## Which pressure brings the minimum direct gap of ScTaGe2O6 (Fm-3m) to its target value

Using PBE in Quantum ESPRESSO 7.5, we searched for the pressure that brings the minimum direct gap of ScTaGe2O6 (Fm-3m) to 1.874 eV, with a tolerance of 0.010 eV. The set of settings we were able to run comprises 0, 4, 8, 12 and 16 GPa and nothing else.

A first run at 12 GPa yielded 1.824 eV.

As the value fell short of the target and one point could not show the way, we added a run at 16 GPa, which returned 1.875 eV.

This lies within the tolerance, so the search ended here after two runs.

Interpolating between the runs, we estimate that exactly 1.874 eV would be reached at about 15.92 GPa.